This page follows a search among 11 cerium-doped crystals for a change in volume per atom of 2.006 %, within 0.200 %. Each candidate gets its own PBEsol calculation in the unnamed code. Earlier calculations give the distance to the site's neighbours for every candidate, as the following table shows.

\begin{tabular}{lrrr}
\hline
candidate & crystal structure & defect & mean distance to neighbours (Å) \\
\hline
CaB3C3 & R3m & Ce-doped, cell of 28 atoms & 2.7014 \\
Si3Ge3N8 & Pm & Ce-doped, cell of 28 atoms & 2.1097 \\
Si2GeN4 & Pm & Ce-doped, cell of 42 atoms & 2.1496 \\
In2O3 & R3m & Ce-doped, cell of 35 atoms & 2.1637 \\
SiGe5N8 & Pm & Ce-doped, cell of 28 atoms & 2.1448 \\
Si3N4 & I-43d & Ce-doped, cell of 56 atoms & 2.1528 \\
YRu2Si2 & I4/mmm & Ce-doped, cell of 25 atoms & 3.2083 \\
Sn3N4 & P31c & Ce-doped, cell of 28 atoms & 2.1946 \\
LaMnSi2 & Cmcm & Ce-doped, −1\% biaxial strain in the (010) plane, cell of 32 atoms & 3.1331 \\
AlGaO3 & R32 & Ce-doped, cell of 40 atoms & 2.3156 \\
LaAuPb & P6\_3mc & Ce-doped, cell of 24 atoms & 3.4689 \\
\hline
\end{tabular}

Earlier results for cerium-doped crystals show that those with a larger distance to the site's neighbours mostly have a smaller change in volume per atom. We use this to guide the choice. We start with Ce-doped LaMnSi2, which gives -0.573 %. We need a higher result, so we take Ce-doped CaB3C3, with a smaller distance to the site's neighbours of 2.7014 Å. The calculation gives -0.568 %. The result is too low. Next comes Ce-doped In2O3, whose distance to the site's neighbours is smaller at 2.1637 Å, and it yields 2.126 %. So this crystal is the one we look for, found after three runs.